Among 10 crystals that contain arsenic, the question is which has a minimum direct gap of 1.6 eV, within 0.1 eV. To answer it, candidates are calculated in turn with PW91 in Quantum ESPRESSO 7.5. Before these calculations, the structures had been relaxed with another method, PBE.

The mean atomic mass of each candidate is already known and is listed in the table below.

```
candidate	structure	mean atomic mass (u)
Ga3As2P	I-4m2	65.00
Mg2AsI	R3m	62.61
B4SbAsP2	R3m	37.73
Ga7As2P5	R3m	56.63
Al4SbAsP2	R3m	45.82
Al2SbAs	R3m	62.66
AlIn2As2P	P3m1	72.91
Li2BiAsF12	P-1	32.86
GaAl3As4	R3m	56.29
Al3As2P	Imm2	43.63
```

For crystals that contain arsenic, previous results suggest a simple guide: where the mean atomic mass is higher, the minimum direct gap is mostly smaller. The candidates are picked with this in mind.

1. We begin with AlIn2As2P. Its minimum direct gap comes out as 0.3 eV.
2. Since the result lies below the target, we turn to a crystal with a lower mean atomic mass. This is GaAl3As4, at 56.29 u, and it gives 1.0 eV.
3. The last two points, on a straight line, reach the target at a mean atomic mass near 42.04 u. The nearest candidate still untried is Al3As2P (43.63 u), which gives 1.6 eV.

With this result the search is complete, and this is the crystal that was looked for.